# Finding the pressure that sets the density of Ga (Cmce)

The target is a density of 6.06 g/cm³ for Ga (Cmce), with a tolerance of 0.04 g/cm³. The pressure is varied, and each setting is calculated with PBE in GPAW 26.7.0. Only the values 0, 2, 4 and 8 GPa can be sampled in the calculations.

At 0 GPa, the first run gives 5.64 g/cm³. The value so far is too low. We know that pressure raises the density. The next run therefore used 4 GPa. It gave 6.04 g/cm³. The result is within the tolerance, so the search stops. In total we made two runs.